Our target is a mean nearest-neighbour distance of 2.120 Å for HfTiVN3 (P3m1), within 0.002 Å. We vary the pressure and calculate each setting with PET-MAD-S 1.6 in UPET. At present the workflow accepts just the settings 0, 4, 8 and 16 GPa.

We start at 0 GPa and get 2.132 Å. The result so far is too high. Since pressure usually brings the atoms closer together, the search moves to 8 GPa, which gives 2.110 Å. A straight line through the last two runs reaches the target at about 4.4 GPa. The nearest available setting is 4 GPa, and it gives 2.120 Å. This lies within the tolerance, and the search closes after three runs.